# Search over strain along [010] under uniaxial stress for the target volume per atom of Si5Ge (C2/m)

For Si5Ge (C2/m), we vary the strain along [010] under uniaxial stress and calculate the volume per atom with Tersoff in LAMMPS until it meets 20.44 Å³, within 0.02 Å³. Our setup supports runs at -2, -1, 0, +1 and +2 % only.

The first run, at -1 %, gives 20.34 Å³. The value so far is too low. Since stretching a crystal usually gives it more volume, the search moves to 0 %, which gives 20.44 Å³. The target of 20.44 Å³ is met within the tolerance, so no further run is needed.